Looking among crystals that contain nickel for one with the wanted phonon-limited resistivity at 300 K

We want to find, among 13 crystals that contain nickel, one with a phonon-limited resistivity at 300 K of 20.2 μΩ cm, give or take 0.9 μΩ cm. I calculate the phonon-limited resistivity at 300 K with PBEsol in the unnamed plane-wave code for one candidate after the other. For reference, these are the Drude plasma energies of the candidates, known from earlier calculations:

\begin{tabular}{lr}
\hline
candidate & Drude plasma energy (eV) \\
\hline
Al3NiIrRu (P3m1) & 4.6 \\
NiAgIr2 (P4/mmm) & 6.8 \\
Al3NiPtIr (P4mm) & 5.3 \\
Al2NiCu (Heusler) & 7.2 \\
AlNiCu (P3m1) & 5.9 \\
ZnNiSb (half-Heusler) & 6.7 \\
YNi2B2C (I4/mmm) & 4.6 \\
In3NiCu (P3m1) & 5.7 \\
Sr2NiCuP2 (P-6m2) & 3.5 \\
NiRuSi2 (P4mm) & 3.2 \\
Al3NiRu2 (P4/mmm) & 5.4 \\
NiCu3 (P4/mmm) & 6.4 \\
NbNi3 (I4/mmm) & 4.2 \\
\hline
\end{tabular}

Among crystals that contain nickel, a higher Drude plasma energy has mostly gone with a lower phonon-limited resistivity at 300 K in earlier results. That helped decide which candidate to try.

The first candidate was Al2NiCu, with a phonon-limited resistivity at 300 K of 5.7 μΩ cm.

The result lies below the target. The next candidate was AlNiCu, with a lower Drude plasma energy of 5.9 eV, and it gave 7.8 μΩ cm.

The value is too low, so the next choice was Al3NiIrRu, whose Drude plasma energy is lower at 4.6 eV. It came out at 8.9 μΩ cm.

Since the result is below the target, I moved to a lower Drude plasma energy and took NiRuSi2 (3.2 eV), which gave 55.3 μΩ cm.

A linear estimate from the last two results points to a Drude plasma energy of about 4.3 eV. I took NbNi3, the nearest of those left with 4.2 eV, and got 10.7 μΩ cm.

Too low, so the search moved to a lower Drude plasma energy. The next candidate, Sr2NiCuP2 with 3.5 eV, gave 20.1 μΩ cm.

That matches the target of 20.2 μΩ cm within the tolerance, so this is the crystal I was looking for. It took six runs to find it.